# The biaxial strain in its plane at which WSe2 (single layer) reaches a given mean nearest-neighbour distance

The question here is what biaxial strain in its plane brings the mean nearest-neighbour distance of WSe2 (single layer) to 2.5491 Å, within 0.0010 Å. Runs with PBE in VASP 6.6.1 are used to find it. Within this data set, results can only be looked up at 0, +1, +2 and +3 %.

A first run is made at +1 %. It gives 2.5563 Å.

Because stretching a crystal usually moves its atoms apart, a value that is too high tells us which side to search next. The next setting is 0 %, with a result of 2.5498 Å. The result is within the tolerance, so the search stops here.